**Finding the strain along [010] under uniaxial stress for a target volume per atom in Al2Ga4As3P3 (Cm)**

Target: a volume per atom of 22.58 Å³ ± 0.02 Å³ for Al2Ga4As3P3 (Cm), by adjusting the strain along [010] under uniaxial stress. Calculations: PBE, VASP. Runs are only possible at the settings 0, +1, +2 and +3 %.

Starting at 0 %, the result is 22.22 Å³. The current result is too low, and stretching a crystal usually gives it more volume. The search therefore moves to +1 % and obtains 22.34 Å³. A linear estimate from the last two points puts the target near +3.0 %. We run at +3 %, the closest setting, and get 22.58 Å³. This meets the target of 22.58 Å³ within tolerance, and the search ends after three runs in total.